Finding the share of Nb replaced by Hf that gives Nb2C (CdI2 type) a chosen volume per atom

We want the share of Nb replaced by Hf that brings the volume per atom of Nb2C (CdI2 type) to 15.94 Å³, to within 0.10 Å³. Calculations with r2SCAN in the unnamed code are used to find it. The available settings are 0, 33.3, 50, 83.3 and 100 %. Calculations at any other setting cannot be requested.

We start at 100 % and obtain 16.46 Å³. With the first result too high and the first setting already at the edge of the range, there is only one direction left to search. Running 50 % next gives 15.10 Å³. From a straight line through the last two points, the target should lie near 81 %. The nearest setting we can use is 83.3 %, and it gives 15.99 Å³. That is close enough to 15.94 Å³ to fall within the tolerance, and the search stops after three runs.